Looking for the shear strain between [100] and [001] that gives AlWS4 (Cmmm) a mean nearest-neighbour distance of 2.318 Å (within 0.001 Å). Using MACE-MPA-0 in MACE. Settings are limited to 0, +1.8, +3.6 and +5.4 %. Other values cannot be run.

First calculation at 0 % gives 2.337 Å. The first run used the setting at one end of the range. Its value was too high. Only settings on one side are left, so +3.6 % is next. It gives 2.324 Å. From a straight line through the last two results: about +5.3 %. Nearest setting, +5.4 %, gives 2.318 Å. That is within the tolerance. We stop here.

Table of runs, in order:

```
strain (%)  mean nearest-neighbour distance (Å)
0                                         2.337
3.6                                       2.324
5.4                                       2.318
```